## Screening of single layers for a chosen value of the ionisation energy

Which of 13 single layers reaches an ionisation energy of 1.5 eV within 0.2 eV? I address this with PBEsol+D3(BJ) calculations in VASP, one candidate after another.

From earlier calculations, I have the following values of band gap for the candidates.

```
candidate,band gap (eV)
GaInSe2,1.4
Tl2O,0.6
Rb2O,0.4
GaTe,1.5
AlGaIn2Se4,1.6
Bi2Se3,0.9
LiHO,4.0
SnS2,1.5
Bi2Te3,1.1
MgAl2H8,4.6
AlInSe2,1.6
Cs2O,1.0
CdCl2,4.0
```

Among single layers, a larger band gap has mostly gone with a higher ionisation energy in earlier results, and I rely on this to choose among the candidates.

Cs2O is calculated first and gives 2.0 eV. The value lies above the target, so I select Tl2O, with a smaller band gap of 0.6 eV. I find 4.9 eV. Against expectation, Tl2O moves the result away from the target. The band gap clearly does not tell the whole story. With the result above the target, I move to Rb2O, whose band gap of 0.4 eV is smaller. The calculation gives 1.5 eV. I therefore take this crystal as the one I was looking for, since its result meets the target within the tolerance. In total I made three runs.